# Which biaxial strain in its plane gives MoS2 (single layer) the wanted work function

Here is how I found the biaxial strain in its plane at which MoS2 (single layer) has a work function of 5.90 eV, to within 0.01 eV. All runs were done with r2SCAN+rVV10 in VASP. I should add that the structures used here had already been relaxed with PBEsol. Runs are possible only at -1, -0.5, 0, +0.5 and +1 %, so that is the set of settings to choose from.

At 0 %, the first calculation came out at 5.93 eV. It was too high, and without a second point I had no idea which way to go, so I ran +0.5 % as well, giving 5.96 eV. On a straight line through the previous two points the target falls at about -0.50 %. Taking the nearest setting, -0.5 %, gave 5.90 eV. Since this lies within the tolerance, the search was complete after three runs.